Using SevenNet-0+D3(BJ) in SevenNet, I searched for the pressure that gives ZrNCl (R-3m) a density of 4.573 g/cm³, within 0.020 g/cm³. Runs were possible only at 0, 1.5, 3 and 4.5 GPa, so the answer is limited to these settings.

The first run, at 0 GPa, gives 4.457 g/cm³.

The value so far is too low. Since pressure raises the density, I moved to 3 GPa, which gave 4.678 g/cm³.

From a straight line through the last two points, the target should lie at about 1.6 GPa. The closest setting I can use is 1.5 GPa, and it gives 4.581 g/cm³.

This falls within the tolerance, so I ended the search.